Using GPAW 26.7.0 with PBEsol, we calculate the formation energy of 16 crystals of space group R3 one at a time, until one reaches -1.842 eV/atom within 0.090 eV/atom. The candidates and their known mean atomic masses are as follows.

| candidate | mean atomic mass (u) |
|---|---|
| Ti2MnNiO6 | 30.5 |
| MgTiAs2S6 | 41.4 |
| Al4CuPt3 | 94.6 |
| Ni3SeS | 57.4 |
| SrGeSb | 94.0 |
| ScCrFeCoO6 | 30.8 |
| Ti3VO6 | 29.1 |
| GaAu4Pb | 177.5 |
| AlInO3 | 38.0 |
| FeNi3Si4 | 43.0 |
| Os4GeSn3 | 148.7 |
| ScFe2RuO6 | 35.4 |
| Co4Si3Ge | 49.1 |
| LiCuBi2S6 | 68.1 |
| LaFe2BiO6 | 55.6 |
| Ti3Nb3SnSb | 82.8 |

The choice is guided by earlier results for crystals of space group R3: where the mean atomic mass is higher, the formation energy is mostly higher as well.

For Co4Si3Ge, the first candidate, the result is -0.592 eV/atom. Too high. Moving to a lower mean atomic mass, we try Ti2MnNiO6 (30.5 u) and get -2.221 eV/atom. The linear estimate from the last two results is a mean atomic mass of about 34.8 u. ScFe2RuO6, with 35.4 u, is nearest among those left and gives -1.713 eV/atom. The value lies above the target. Next is ScCrFeCoO6, whose mean atomic mass of 30.8 u is lower, and it gives -1.905 eV/atom. Here the search ends, since this is the crystal that was looked for.